Selection from sheets that contain niobium by work function

To identify which of 10 sheets that contain niobium reaches a work function of 6.30 eV within 0.06 eV, the work function is calculated candidate by candidate with LDA as implemented in GPAW 26.7.0. Values of the mean nearest-neighbour distance are available from earlier calculations for all candidates and are collected in the table below.

| candidate | form | mean nearest-neighbour distance (Å) |
|---|---|---|
| NbVSe4 | single layer | 2.482 |
| TaNbBi2Se8 | single layer | 2.603 |
| Nb2CS2 | 3 layers | 2.306 |
| Nb4TeSe4S3 | single layer | 2.506 |
| TaNbPdTe6 | single layer | 2.677 |
| NbS2 | turned 180°, S over Nb | 2.443 |
| NbVS4 | single layer | 2.351 |
| NbWTe4 | single layer | 2.704 |
| NbVTe4 | single layer | 2.684 |
| Nb3Br8 | single layer | 2.582 |

Among sheets that contain niobium, a larger mean nearest-neighbour distance has been found in earlier results to go mostly with a smaller work function, and the selection was guided accordingly.

A value of 5.22 eV is found for the first candidate, NbVTe4.

The value is too low, and NbS2, having a smaller mean nearest-neighbour distance of 2.443 Å, is therefore examined. It gives 6.30 eV.

This crystal meets the target within the tolerance and is thus the one being looked for.